## Shear strain between [001] and [110] as a means of fixing the maximum zone-centre phonon frequency without LO shift of PbSe (rock salt)

Aim: to find the shear strain between [001] and [110] at which the maximum zone-centre phonon frequency without LO shift of PbSe (rock salt) reaches 41 cm⁻¹, within 1 cm⁻¹. Method: PET-OMat-S calculations in UPET. Calculations can be carried out at the following settings only: 0, +1.8, +3.6 and +5.4 %.

Starting at 0 %, the calculation yields 25 cm⁻¹. Since the result at the extreme setting was already too low, the search continues on the one remaining side with +3.6 %, which gives 37 cm⁻¹. Estimate (straight line through the last two runs): about +4.8 %. Next run at +5.4 %, nearest available. Result: 41 cm⁻¹. The result agrees with the target of 41 cm⁻¹ to within the tolerance, so the search is complete after three runs.